The aim here is to find the share of Te replaced by S that gives MoTe2 (P6_3/mmc) a lattice parameter c of 13.880 Å within 0.090 Å. All calculations were done with rVV10 in the unnamed code. Only 0, 37.5, 62.5, 87.5 and 100 % can be used as settings.

A first run at 62.5 % results in 13.457 Å. The value is too low. Since one run alone does not indicate the direction, I tried 87.5 % next and obtained 12.803 Å.

A straight line through the last two runs reaches the target at about 46 %. The nearest available setting is 37.5 %, which gives 13.909 Å. The value is within the tolerance, so the search was complete after three runs.

All runs discussed above are listed in the table that follows, from first to last.

| share replaced (%) | c (Å) |
|---|---|
| 62.5 | 13.457 |
| 87.5 | 12.803 |
| 37.5 | 13.909 |